Among 13 crystals that contain tungsten, the one with a density of states near the Fermi level of 0.748 states/eV per atom, within 0.020 states/eV per atom, was sought. The density of states near the Fermi level was calculated for one candidate at a time at the PBEsol+SOC level with GPAW. The crystal structures had been relaxed beforehand with r2SCAN.

Values of the mean atomic mass, available for all candidates beforehand, are collected below.

| candidate | structure | mean atomic mass (u) |
|---|---|---|
| Nb2WMoAs4 | Pmm2 | 95.7 |
| TaNbWP3 | Cm | 91.8 |
| TaVWP3 | Cm | 84.8 |
| TaW | Cmmm | 182.4 |
| WMoSi3Ge | Amm2 | 72.8 |
| WMoN2 | Pmm2 | 77.0 |
| WGeC2 | R3m | 70.1 |
| WP2 | C2/m | 81.9 |
| PtWMoSi3 | Amm2 | 93.2 |
| PdWMoSi3 | Amm2 | 78.4 |
| TaWMoP3 | Cm | 92.3 |
| TiWMoSi3 | Amm2 | 68.7 |
| WSiC2 | R3m | 59.0 |

Candidates were selected with the help of earlier results for crystals that contain tungsten, which show that a higher mean atomic mass mostly coincides with a higher density of states near the Fermi level.

1. The search was started with WP2, giving 0.279 states/eV per atom.
2. Since the value fell short of the target, TaW, with a higher mean atomic mass of 182.4 u, was calculated next, yielding 0.762 states/eV per atom.

This crystal is therefore the one that was sought, and the search was ended.